Target: a band gap of 4.404 eV, within 0.200 eV, among 9 crystals of space group Pbcn. Each candidate is calculated separately with PBE in FLEUR. Lattice parameters and atomic positions come from an earlier relaxation with PBEsol.

The following table gives the mean atomic mass, known beforehand, for every candidate.

```
candidate,mean atomic mass (u)
MgF2,21
PbO2,80
HfO2,70
SnO2,50
GeO2,35
ZnF2,34
In2O3,56
ZrO2,41
TiO2,27
```

Trend for crystals of space group Pbcn from earlier results: higher mean atomic mass, mostly smaller band gap. The search follows this trend.

Starting with PbO2 gives 0.000 eV. Too low. Moving to a lower mean atomic mass, ZrO2 (41 u) is calculated next and gives 4.385 eV. With a deviation from 4.404 eV inside the tolerance, this crystal is the one sought.